**Finding the share of Se replaced by S that gives BaSe2 (C2/c) a chosen band gap**

The question is which share of Se replaced by S brings the band gap of BaSe2 (C2/c) to 1.144 eV, within 0.040 eV. Calculations with WC in SIESTA answer it. The available settings are 0, 25, 62.5, 87.5 and 100 %. No others can be run.

Run one is at 25 %. It gives 0.515 eV. Too low. A probe at 87.5 % is needed to find the direction. It yields 1.022 eV.

The result moved toward the target but did not reach it. A further step, to 100 %, gives 1.220 eV. No available setting hits 1.144 eV within the tolerance. The target lies between the results for 87.5 % and 100 %. The closest is 100 %, with 1.220 eV. Interpolating linearly between 87.5 % and 100 % gives about 95 %.